Which of 16 crystals of space group Cm has a formation energy of -3.015 eV/atom, within 0.100 eV/atom? We calculate the formation energy with PBEsol in VASP, one candidate at a time.

From earlier calculations, the mean nearest-neighbour distance of each candidate is known:

| candidate | mean nearest-neighbour distance (Å) |
|---|---|
| CoNiPt6Si8 | 2.3527 |
| ZnCoO2 | 1.9464 |
| Y2ZrHfO7 | 2.0128 |
| HfVO4 | 1.8716 |
| MgZn4O5 | 1.9693 |
| AlGa2BSb4 | 2.4679 |
| ScAlO3 | 1.8659 |
| TiCrCN | 2.0517 |
| GeSnS2 | 2.6353 |
| In7As3P4 | 2.5656 |
| In2SiGeO7 | 1.7635 |
| SnSeS | 2.6208 |
| Ta3Nb2VN3 | 2.0870 |
| AlIn6Sb2As5 | 2.6164 |
| Sc2AlGaN4 | 2.1055 |
| AlGa3As2P2 | 2.3821 |

We use a trend from earlier results. In crystals of space group Cm, the formation energy is mostly higher when the mean nearest-neighbour distance is larger.

The search begins with ScAlO3, which gives -3.236 eV/atom.

Below the target. Next candidate: ZnCoO2, with a larger mean nearest-neighbour distance of 1.9464 Å. Result: -1.026 eV/atom.

A straight line through the last two results reaches the target at a mean nearest-neighbour distance near 1.8739 Å. The closest candidate still left is HfVO4 (1.8716 Å), which gives -2.951 eV/atom.

So the search ends with this crystal, close enough to -3.015 eV/atom.